At which biaxial strain in the (0001) plane does the band gap of NaNbN2 (R-3m) reach 1.35 eV, within 0.01 eV? We answer this with calculations using r2SCAN in VASP 6.6.1. Only the settings 0, +1, +2 and +3 % can be used for the runs, so we have to pick from this list.

We start at +2 % and get 1.39 eV.

We are above the target, and one run is not enough to know the direction. So the next run is at 0 %, and it gives 1.30 eV.

The linear estimate from the last two runs is about +1.1 %. The closest setting we can use is +1 %, which gives 1.35 eV.

This result is within the tolerance, and we are done after three runs.